Objective: the pressure at which FeNi5 (P-3m1) has a lattice parameter c of 12.003 Å, to within 0.005 Å. Method: EAM as implemented in LAMMPS 22 Jul 2025. Calculations are available only at the following settings: 0, 2, 4, 6 and 8 GPa.

Starting at 0 GPa, the calculation returns 12.033 Å. The current value is too high. Since pressure usually shortens the lattice parameters, the next run uses 4 GPa and gives 11.976 Å. A straight line through the last two runs reaches the target at about 2.1 GPa. The nearest available setting, 2 GPa, gives 12.004 Å. This lies within the tolerance, and the search ends.